We have 12 crystals of four elements and want one with a volume per atom of 22.5 Å³, give or take 0.5 Å³. The volume per atom is obtained from PBEsol calculations in VASP, for one candidate after another. For each candidate the mean atomic mass is known in advance, as shown in the following table.

```
candidate    structure  mean atomic mass (u)
Ba4ZrHf3O12       C2/m                  68.4
K2MgZnF6            P1                  28.2
Ca5EuH9Br3          P1                  33.4
LaBiS2O         P4/nmm                  85.6
LiMgBN2          I-4m2                  14.0
GaIn3Cu4Se8         C2                  81.3
LaRuAsO         P4/nmm                  82.7
Cs2AgBiBr6       Fm-3m                 106.2
Ba4ZrHf3O12       C2/c                  68.4
K2PtC6N6         P-31m                  28.6
Ga2In2As3P        Cmm2                  78.1
K8Ta5Nb3O24         Cm                  47.0
```

The choice is guided by what earlier results show for crystals of four elements, namely that a higher mean atomic mass mostly comes with a larger volume per atom.

1. We calculate K8Ta5Nb3O24 first and obtain 12.7 Å³.
2. Since this falls short, we choose a candidate with a higher mean atomic mass, namely LaBiS2O (85.6 u). Its result is 22.3 Å³.

This result is within the tolerance of the target value, so the search stops, having needed two runs.